Which of 10 films that contain sulfur has an electron affinity of 4.7 eV, within 0.1 eV? We answer this by calculating the electron affinity with PBEsol in GPAW, one candidate after the other. We did not relax the structures with the same method: that step was done with LDA. The table below lists the band gap of every candidate, as known from earlier calculations.

```
candidate       crystal structure                    film  band gap (eV)
PbS(001)                rock salt                  17.5 Å          0.793
HfSnS3(010)                  Pnma                   7.4 Å          1.489
ZrSnS4(110)                  Imma                   5.1 Å          0.940
AlInS3(10-10)            P6_3/mmc                  13.5 Å          0.773
SiS2(110)                   I-42d                  13.3 Å          2.377
Cd2TeS(11-20)                P3m1                   8.6 Å          1.583
ZnHg2Te2S(010)                  –  13 Å, S at the surface          0.305
Sc2SeS2(100)                I-4m2                   7.6 Å          0.438
Sb4Te3S3(010)                C2/m                   4.1 Å          1.292
ZrPbS3(010)                  Pnma                   3.7 Å          1.993
```

In earlier results for films that contain sulfur, the electron affinity has mostly been smaller where the band gap is larger, so the band gap serves as a guide for picking candidates. We start with PbS(001), which gives 3.5 eV. Since the value is too low, we pick ZnHg2Te2S(010), whose band gap is smaller at 0.305 eV. The calculation gives 4.8 eV. That settles it after two runs: this crystal is the one we were looking for.